Finding the biaxial strain in the (0001) plane that sets the mean nearest-neighbour distance of PtRu3 (P-6m2)

The task is to find the biaxial strain in the (0001) plane at which PtRu3 (P-6m2) has a mean nearest-neighbour distance of 2.627 Å, within 0.001 Å. Each trial is a PBEsol calculation in Quantum ESPRESSO. The calculations can be carried out only at the following settings: -1.5, -1, -0.5 and 0 %.

The first run, at −1.5 %, gives 2.621 Å.

It is known that stretching a crystal usually moves its atoms apart. With the present result too low, that points us towards −0.5 %, and the calculation there gives 2.632 Å.

A straight line through the last two runs reaches the target at about −0.95 %. The nearest available setting is −1 %, which gives 2.626 Å.

This meets the target of 2.627 Å within the tolerance, and the search ends after three runs.

All of the calculations discussed so far are summarised below, in the order in which they were made.

```
strain (%)  mean nearest-neighbour distance (Å)
−1.5                                      2.621
−0.5                                      2.632
−1                                        2.626
```